The minimum direct gap of W2MoSe3S3 (single layer) as a function of strain along the line at right angles to a shortest lattice vector under uniaxial stress

The target is a minimum direct gap of 1.53 eV for W2MoSe3S3 (single layer), within 0.01 eV. We calculate with r2SCAN in GPAW to locate the strain along the line at right angles to a shortest lattice vector under uniaxial stress that gives it. Runs are available at 0, +1.2, +2.4 and +3.6 % and at no other setting.

The first run, at +1.2 %, gives 1.65 eV.

This is too high, and one run does not show which way to go, so we try +2.4 % next. It gives 1.59 eV.

A straight line through the last two runs reaches the target at about +3.6 %. The nearest available setting, +3.6 %, gives 1.53 eV.

This is within the tolerance, so the search ends.